# On the biaxial strain in the (001) plane required for a given density in Ta2O5 (Pmm2)

This page records a search for the biaxial strain in the (001) plane that brings the density of Ta2O5 (Pmm2) to 8.34 g/cm³ (tolerance 0.02 g/cm³), using PET-MAD-S 1.6 as implemented in UPET 0.3.1. The setting may take the values -2, -1, 0, +1 and +2 % and no others.

The value obtained at -1 %, the starting point, is 8.57 g/cm³. So far the value is too high. It is known that stretching a crystal usually lowers its density. The search therefore continues with +1 %, and the result is 8.34 g/cm³. The tolerance is satisfied with this run, which concludes the search after two runs.